A search among crystals that contain nitrogen for a given band gap

To find a crystal among 12 crystals that contain nitrogen whose band gap equals 2.868 eV within 0.200 eV, we calculated the band gap candidate by candidate using LDA in SIESTA. Prior to these calculations, the crystal structures were relaxed with PBEsol.

As a guide to the search, the table below lists the mean atomic mass of each candidate, which is already known.

| candidate | mean atomic mass (u) |
|---|---|
| Zr2NbCN2 (Pm) | 53 |
| Sc3In5N8 (P-42m) | 51 |
| AlB3N4 (Pm) | 14 |
| Ti2VCN2 (I4mm) | 31 |
| TiMoN2 (Pmm2) | 43 |
| Ni2BrN (P-4m2) | 53 |
| Hf2CN (Imma) | 96 |
| Al2B3AsN4 (Cm) | 22 |
| Si2GeN4 (P2_1/m) | 26 |
| YSc4InN6 (Pm) | 39 |
| AlB2N3 (Cmc2_1) | 15 |
| ZnSiN2 (Pna2_1) | 30 |

For crystals that contain nitrogen, a higher mean atomic mass has mostly been found alongside a smaller band gap in earlier results, which informed the order in which candidates were examined.

For the first candidate, Ni2BrN, we obtain a band gap of 0.000 eV.

As the value lies below the target, the search continued with AlB2N3, which has a lower mean atomic mass of 15 u and gives 4.812 eV.

Going by a linear estimate through the last two results, the target lies at a mean atomic mass near 30 u. Among the remaining crystals, ZnSiN2 is closest with 30 u, and it gives 3.755 eV.

A straight line through the last two results puts the target at a mean atomic mass of about 43 u. Of those left, TiMoN2 comes nearest (43 u), and it gives 0.000 eV.

A straight line through the last two results puts the target at a mean atomic mass of about 33 u. Of the candidates left, Ti2VCN2 comes nearest, with 31 u. It gives 0.000 eV.

With the aim of reaching 2.868 eV, the search was guided by a rule that, together with the values computed so far, narrows the mean atomic mass of the wanted crystal to between 30 u and 31 u. Since no candidate left untried has a mean atomic mass in this window, the search stops at this point. In five runs, the nearest value was 3.755 eV, found for ZnSiN2.